Out of 15 crystals that contain zirconium we seek one whose formation energy is −0.7041 eV/atom to within 0.0400 eV/atom, computing the formation energy for one candidate at a time with PBE+D3(BJ) in VASP 6.6.1.

For each candidate, the table lists the mean nearest-neighbour distance obtained in earlier calculations.

```
candidate,structure,mean nearest-neighbour distance (Å)
ZrHfTe3Se,P3m1,2.8109
ZrHfSn2Se2S6,P3m1,2.5855
Zr2HfTaTe8,P2/m,2.8495
ZrGe2SnO8,Pmm2,1.9409
ZrHfNb2S8,P2/m,2.4861
Zr3VSe6S2,Pm,2.5537
ZrBr,R-3m,2.7621
ZrTiTe2N,R3m,2.4750
ZrHfPtSe6,P3m1,2.6223
ZrMoTe2Se2,P3m1,2.6781
ZrHfTe2S2,Pm,2.6466
ZrSnTeSe3,P2_1/m,2.7159
ZrHfTeSeS2,P3m1,2.6224
Zr2HfTaSe8,C2/m,2.6468
ZrHfBr4Cl4,P2,2.4652
```

Among crystals that contain zirconium, a larger mean nearest-neighbour distance has mostly gone together with a higher formation energy in earlier results. The search uses this as a guide. Starting with ZrBr, the calculated formation energy is −1.1777 eV/atom. The value is too low, so the search turns to a larger mean nearest-neighbour distance: Zr2HfTaTe8, at 2.8495 Å, gives −0.7129 eV/atom. With this the search is complete. This crystal meets the target of −0.7041 eV/atom within the tolerance.